At what biaxial strain in the (0001) plane does the mean nearest-neighbour distance of InSe (P-6m2) reach 2.6627 Å, to within 0.0020 Å? We answer this with calculations using rev-vdW-DF2 in VASP 6.6.1. The choice is restricted to -1.2, 0, +1.2 and +2.4 %, since these are the only settings at which a run can be made.

The search opens with a run at 0 %, which gives 2.6734 Å.

So far the value is too high. Physics gives a clear hint here: stretching a crystal usually moves its atoms apart. Following that hint, we move to -1.2 % and obtain 2.6620 Å. That is close enough to the target of 2.6627 Å, so we stop.